# Candidates among crystals of four elements with a prescribed maximum zone-centre phonon frequency without LO shift

Among 10 crystals of four elements, a crystal with a maximum zone-centre phonon frequency without LO shift of 346 cm⁻¹, within 20 cm⁻¹, is sought. Calculations with PBEsol in the unnamed plane-wave code are carried out for one candidate after another. Listed below, for each candidate, is the mean nearest-neighbour distance as obtained in earlier calculations.

| candidate | structure | mean nearest-neighbour distance (Å) |
|---|---|---|
| TaAlMoC | P6_3mc | 2.28 |
| LuAl2GaO6 | Cm | 1.85 |
| MnGaInTe4 | I-4 | 2.67 |
| In5AsP3N | Imm2 | 2.46 |
| TiTaNb2N4 | P3m1 | 2.16 |
| GaIn3Sb3As | Pmm2 | 2.70 |
| ZrSiN2O | Cc | 1.73 |
| CdHg2Se2S | Cmc2_1 | 2.57 |
| LiGaSeS | I2_12_12_1 | 2.35 |
| Hg3TeSeS | Imm2 | 2.64 |

Among crystals of four elements, a larger mean nearest-neighbour distance has mostly been found together with a lower maximum zone-centre phonon frequency without LO shift in earlier results, and the selection was guided accordingly.

The calculation for the first candidate, MnGaInTe4, yields 204 cm⁻¹.

Since the value is too low, a candidate with a smaller mean nearest-neighbour distance is chosen. In5AsP3N (2.46 Å) gives 389 cm⁻¹.

A straight line through the last two results puts the target at a mean nearest-neighbour distance of about 2.51 Å. Of the remaining candidates, CdHg2Se2S comes closest with 2.57 Å, and it gives 271 cm⁻¹.

The search is concluded without a match. From the results obtained and the rule used to guide the search, the wanted crystal is expected to have a mean nearest-neighbour distance between 2.46 Å and 2.57 Å, but none of the untried candidates falls within this interval. The closest value found was that of In5AsP3N, 389 cm⁻¹.